We're searching for the thickness of a film with (110) faces that gives LiF (rock salt) a minimum direct gap of 6.105 eV, plus or minus 0.005 eV, by running PBE in VASP at several settings. The set of possible runs is limited to 4.3, 7.2, 10.1 and 12.9 Å.

The first run, at 10.1 Å, gives 6.093 eV. We're below the target, and from one run we can't see which way to go. The next run, at 4.3 Å, gives 5.658 eV. Since the step went the wrong way, the next run goes to the other side, at 12.9 Å, and gives 6.105 eV. This result is within the tolerance, which ends the search.